Using PBEsol in VASP 6.6.1, the volume per atom of 15 crystals that contain scandium is calculated one candidate at a time until one lies within 0.70 Å³ of 10.28 Å³. The mean atomic mass of each candidate is already known and is listed below.

| candidate | structure | mean atomic mass (u) |
|---|---|---|
| Sc4InN5 | R-3m | 36 |
| ScNbCS | R3m | 45 |
| LaSc2BiO6 | R32 | 53 |
| Sc3Al2GaN6 | C2/m | 29 |
| Sc2Al3Ga | R-3m | 40 |
| LuScAlInO6 | R3 | 46 |
| ScIn5N6 | Cm | 59 |
| ScVGa2 | Pmmm | 59 |
| CaSc2Ge2 | P4mm | 55 |
| LuScV2O8 | I-4m2 | 37 |
| Sc3Al3Ga2P8 | Cmm2 | 38 |
| ScInN2 | I4_1/amd | 47 |
| KScHf2Se6 | Amm2 | 91 |
| ScHO2 | Pa-3 | 19 |
| La3ScAs4 | Pm-3m | 95 |

Earlier results for crystals that contain scandium show that those with a higher mean atomic mass mostly have a larger volume per atom. This trend guides the choice of candidates. A first calculation for CaSc2Ge2 gives 29.35 Å³. Being above the target, this calls for a lower mean atomic mass. ScHO2, at 19 u, gives 8.73 Å³. Joining the last two results by a straight line gives about 22 u as the mean atomic mass for the target. Sc3Al2GaN6, with 29 u, is nearest among those left and gives 10.12 Å³. The crystal matches the target value 10.28 Å³ within the tolerance, which ends the search.